## Finding the pressure that gives Cu3SbS4 (I-42m) a chosen density

This example asks at which pressure the density of Cu3SbS4 (I-42m) equals 5.01 g/cm³, to within 0.03 g/cm³. We answer it by calculations in VASP with PBE. Calculations are available only at the following settings: 0, 4, 8 and 12 GPa.

The first run, at 0 GPa, gives 4.57 g/cm³. The value so far is too low. Since pressure raises the density, the next setting should lie on the side this indicates, so we try 4 GPa. It gives 4.81 g/cm³.

If we draw a straight line through the last two results, it meets the target near 7.3 GPa. We run at 8 GPa, the closest setting available, and obtain 5.02 g/cm³. This lies close enough to the target, and we stop here.